Search among 9 crystals that contain zirconium for an effective electron mass of 0.360 mₑ, within 0.020 mₑ. Each candidate is calculated separately with WC, using FLEUR. The geometries come from an earlier relaxation with r2SCAN.

For each candidate, the band gap is already available from previous calculations:

| candidate | structure | band gap (eV) |
|---|---|---|
| ZrO2 | P4_2/nmc | 3.993 |
| ZrTiSn2O6 | Fm-3m | 1.716 |
| BaCaZr2O6 | Cmmm | 3.121 |
| Mg2ZrSnO6 | Fm-3m | 0.982 |
| ZrSnPb2O6 | Fm-3m | 2.473 |
| CaZr2PbO6 | Cmmm | 2.879 |
| ZrTiPb2O6 | Fm-3m | 2.342 |
| Mg2ZrTiO6 | P4/mmm | 0.653 |
| Zr2As2S | P-3m1 | 0.447 |

For crystals that contain zirconium, earlier results indicate that the effective electron mass is mostly larger where the band gap is larger. The choice of candidates follows this trend.

The first candidate is ZrO2. Its effective electron mass comes out at 0.780 mₑ. Since the value exceeds the target, we move to a smaller band gap and take ZrTiSn2O6, whose band gap is 1.716 eV. The result is 0.241 mₑ. A straight line through the last two results puts the target at a band gap of about 2.219 eV. Of the remaining candidates, ZrTiPb2O6 comes nearest (2.342 eV). It gives 0.730 mₑ. After three runs, the search stops here. The rule and the results so far place the band gap of the wanted crystal between 1.716 eV and 2.342 eV. No untried candidate has a band gap in that range. The closest value came from ZrTiSn2O6, with 0.241 mₑ.